Setting the volume per atom of MnCoTe2S2 (Pm) by biaxial strain in the (001) plane

At what biaxial strain in the (001) plane does the volume per atom of MnCoTe2S2 (Pm) come to 18.481 Å³, to within 0.060 Å³? I looked for it with PET-OMat-S, run in UPET. Any run would have to use one of 0, +1.2, +2.4 and +3.6 %.

The first run, at +3.6 %, gives 18.933 Å³. Right now the value is too high. Since stretching a crystal usually gives it more volume, I moved to +1.2 %. The value there is 18.139 Å³. A linear estimate through the last two runs points to about +2.2 %. +2.4 % is the nearest setting available, and it gives 18.512 Å³. This is close enough to 18.481 Å³. The search ends after three runs.